Among 8 crystals of space group P4/mmm that contain copper, we want one whose density of states near the Fermi level is 0.73 states/eV per atom, within 0.02 states/eV per atom. The density of states near the Fermi level is calculated for each candidate in turn, with r2SCAN+rVV10 in VASP. Before these calculations, the structures were relaxed with a different method, r2SCAN.

Here is the known mean atomic mass for every candidate.

| candidate | mean atomic mass (u) |
|---|---|
| KCu4Se3 | 66 |
| Nb2CuRu | 88 |
| Sc2GaCu | 56 |
| TlCu4Se3 | 87 |
| CsCu4Se3 | 78 |
| Al2CuRh | 55 |
| NaCu4Se3 | 64 |
| Mg2ZnCuO4 | 30 |

Among crystals of space group P4/mmm that contain copper, those with a higher mean atomic mass mostly have a higher density of states near the Fermi level as well, judging by earlier results. That shapes which candidate we try.

1. Our first run is on KCu4Se3, which gives 0.38 states/eV per atom.
2. The result is below target, so a higher mean atomic mass is called for. TlCu4Se3 has 87 u and comes out at 0.37 states/eV per atom.
3. The result for TlCu4Se3 goes the opposite way from what the rule of thumb suggests. Clearly more than mean atomic mass is at play here. We keep going. Since the value is too low, we try Nb2CuRu, which has a higher mean atomic mass of 88 u. Result: 0.74 states/eV per atom.

This crystal fits the requirement, which wraps up the search after three runs.